We screen 14 crystals that contain nitrogen for a Young's modulus of 168 GPa, with a tolerance of 10 GPa. Each calculation uses PBE in the unnamed code and treats a single candidate.

For each candidate, the volume per atom is known from previous calculations. These values are shown below.

```
candidate,volume per atom (Å³)
Ga6P5N (P31m),19.04
InN (NiAs type),13.43
Sc3InN4 (Cmmm),11.88
AlIn3N4 (Pm),14.55
Y2Sc3InN6 (C2/m),12.85
InAlN2 (R-3m),10.71
Ti2AlN3 (C2/m),9.29
Hf3Sn3N8 (P-6),17.21
HfGeN2 (R-3m),12.96
ScGa2N3 (Cm),12.70
Sc3AlN4 (I4/mmm),10.84
Ga6PN5 (P31m),13.03
AlGaInN3 (Cm),12.73
Ti3Sn3N8 (P-6),15.59
```

The choice of candidates follows a trend in earlier results for crystals that contain nitrogen. There, a larger volume per atom mostly comes with a lower Young's modulus.

Our first candidate, Y2Sc3InN6, yields 283 GPa.

The value lies above the target, so we move to a larger volume per atom. Ti3Sn3N8 has 15.59 Å³ and gives 87 GPa.

The last two results define a straight line. It meets the target at a volume per atom of roughly 14.46 Å³. We take AlIn3N4 (14.55 Å³), the nearest candidate left, and obtain 166 GPa.

The search is complete after three runs, as this crystal meets the target within the tolerance.